For Mo (bcc), we search for the thickness of a film with (110) faces that gives a density of states near the Fermi level of 0.787 states/eV per atom within 0.005 states/eV per atom. The calculations use PBE in SIESTA 5.4.2. Calculations are possible at 6.7, 11.2, 15.6 and 20.1 Å and at no intermediate or further settings.

At 6.7 Å, the first run yields 1.029 states/eV per atom. A first result above the target at the outermost setting leaves only one direction open. The search therefore turns to 15.6 Å and finds 0.789 states/eV per atom. With this value inside the tolerance, no further run is needed.